This section records a search for the biaxial strain in the (0001) plane that brings the mean nearest-neighbour distance of SrAlSiH (P3m1) to 2.105 Å, with a tolerance of 0.001 Å. All runs use PBEsol in Quantum ESPRESSO. Calculations are available only at the following settings: -2.25, -1.5, -0.75 and 0 %.

A first calculation at 0 % gives 2.114 Å. It is known that stretching a crystal usually moves its atoms apart. With the current value too high, the next run therefore uses -1.5 % and returns 2.097 Å. The last two runs, joined by a straight line, point to about -0.79 %. The nearest setting that can be used is -0.75 %, giving 2.105 Å. As this falls within the tolerance, the search is complete.